Search over 13 crystals of space group P-3m1 for an effective hole mass of 0.270 mₑ, within 0.060 mₑ. One PBEsol calculation per candidate, run in FLEUR.

Known minimum direct gaps of the candidates, from earlier calculations:

\begin{tabular}{lr}
\hline
candidate & minimum direct gap (eV) \\
\hline
Mg3P2 & 1.758 \\
CaZn2P2 & 1.018 \\
LaIn2SbO6 & 2.300 \\
Na2CuBr3 & 1.379 \\
Hf2SnO6 & 3.048 \\
Mg2SnS3 & 1.344 \\
Be2CdN2 & 1.601 \\
CaMg2Bi2 & 0.515 \\
Mg4ZnCdO6 & 2.213 \\
CaZn2As2 & 0.446 \\
LuYAl2O6 & 3.881 \\
LuYO3 & 4.179 \\
Sr3SO2 & 2.598 \\
\hline
\end{tabular}

The choice of candidates follows a trend seen earlier for crystals of space group P-3m1. Those with a larger minimum direct gap mostly have a larger effective hole mass.

Run 1, LuYO3: 1.125 mₑ. Too high, so a crystal with a smaller minimum direct gap is next: Sr3SO2 (minimum direct gap 2.598 eV). It gives 0.742 mₑ. Drawing a straight line through the last two results gives about 0.650 eV for the minimum direct gap. Of those left, CaMg2Bi2 (0.515 eV) is nearest: 0.093 mₑ. A linear estimate puts the target at a minimum direct gap of about 1.083 eV. CaZn2P2 comes nearest with 1.018 eV and yields 0.216 mₑ. The result is close enough to 0.270 mₑ, and the search ends with this crystal.